We want the pressure at which the Fermi velocity of Rh (fcc) reaches 6.460 ×10⁵ m/s, within 0.030 ×10⁵ m/s. r2SCAN calculations in VASP answer this. We can run the calculation only at 0, 5, 10, 15 and 20 GPa.

Run one uses 0 GPa and yields 6.314 ×10⁵ m/s. With the first run placed at the extreme end of the range and its result too low, the search could only move in one direction. 10 GPa was therefore tried next, giving 6.607 ×10⁵ m/s. Fit a straight line to the last two points. It predicts the target at about 5.0 GPa. At 5 GPa, the nearest setting, we obtain 6.465 ×10⁵ m/s. That is close enough to 6.460 ×10⁵ m/s, and we stop here after three runs.

Read the table from top to bottom to follow the runs as they happened.

| pressure (GPa) | mean Fermi velocity (×10⁵ m/s) |
|---|---|
| 0 | 6.314 |
| 10 | 6.607 |
| 5 | 6.465 |